The volume per atom of crystals of space group Pm and how to select by it

We want to find, among 13 crystals of space group Pm, a crystal with a volume per atom of 15.919 Å³, allowing 0.400 Å³ either way. The volume per atom is calculated one candidate after another with r2SCAN in the unnamed plane-wave code.

For each candidate we already know the mean atomic mass, as shown in the following table.

```
candidate  mean atomic mass (u)
In4SbAs3                    101
Si5CN8                       19
Y3AlN4                       44
ZrC                          52
Ga3AlN4                      37
Si7C                         26
Al                           27
Si3C3N8                      17
Ge5CN8                       35
Ge3C3N8                      26
Ga4AsN3                      49
SiC5N8                       14
GaAl3N4                      26
```

Earlier results give a useful hint here. For crystals of space group Pm, a higher mean atomic mass mostly goes together with a larger volume per atom, so we can use the mean atomic mass of each candidate to guide the choice. For In4SbAs3, our first candidate, the result is 30.129 Å³. The value lies above the target, so the next candidate should have a lower mean atomic mass. We take Y3AlN4, with 44 u, and obtain 15.669 Å³. With this result the search ends, since the crystal matches the target of 15.919 Å³.